Searching crystals of space group Cm for a given effective electron mass

The task: find, among 8 crystals of space group Cm, a crystal whose effective electron mass is 0.072 mₑ within 0.010 mₑ. We run SCAN in GPAW, one candidate at a time. We used structures already relaxed with r2SCAN and did not relax them again. Here is the band gap of each candidate, as found in earlier calculations.

```json
[
  {"candidate": "CaMg2CdSe4", "band gap (eV)": 2.41},
  {"candidate": "Cd4TeSe3", "band gap (eV)": 0.68},
  {"candidate": "CaMg2CdO4", "band gap (eV)": 2.23},
  {"candidate": "CaMg2CdTe4", "band gap (eV)": 2.16},
  {"candidate": "AlGaInN3", "band gap (eV)": 1.66},
  {"candidate": "In2SiGeO7", "band gap (eV)": 3.07},
  {"candidate": "CaMg2CdS4", "band gap (eV)": 2.98},
  {"candidate": "In5AsP4", "band gap (eV)": 0.67}
]
```

For crystals of space group Cm, earlier results point to a pattern: when the band gap is larger, the effective electron mass is mostly larger as well. We choose candidates with that in mind. For CaMg2CdTe4, the first candidate, the effective electron mass is 0.206 mₑ. Too high, which points to a smaller band gap. Cd4TeSe3, at 0.68 eV, gives 0.078 mₑ. This is the crystal we were after, found after two runs.